The question is at which thickness of a film with (010) faces the mean nearest-neighbour distance of ZnGeN2 (Pna2_1) reaches 1.885 Å, within 0.002 Å. Calculations with MACE-MPA-0 in MACE 0.3.16 answer it. The available settings are limited to 6.4, 9.6, 12.8 and 16 Å.

The search starts at 16 Å. The result is 1.901 Å. With the starting setting at the edge of what is available and its result above the target, the search can only proceed in one direction. It moves to 12.8 Å, where the calculation returns 1.895 Å. The last step helped but did not go far enough. The next run, at 9.6 Å, goes further. It gives 1.885 Å. That meets the target of 1.885 Å. No further runs are needed.